# Matching a target density among crystals of space group F-43m

The search covers 10 crystals of space group F-43m. The goal is a density of 6.6 g/cm³, within 0.4 g/cm³. Each candidate is calculated in turn with LDA in GPAW. The mean atomic mass of each candidate is already known:

```
candidate,mean atomic mass (u)
MnCoIrGe,94.7
Zn4WO7,46.4
ZrInIr4,162.5
ScAlCdPt,94.9
ScHfGaAu,122.5
Li2GaRh,46.6
LiAgAuSn,107.6
Li2InPd,58.8
TiAlCuW,80.6
TaRuWMo,140.5
```

The candidates are crystals of space group F-43m. In earlier results for such crystals, a higher mean atomic mass mostly went with a higher density. This rule guides the search.

1. The search starts with ZrInIr4. The result is 16.7 g/cm³.
2. That is too high. The next candidate has a lower mean atomic mass. It is Li2InPd, at 58.8 u, and it gives 6.5 g/cm³.

This crystal matches the target. The search ends after two runs.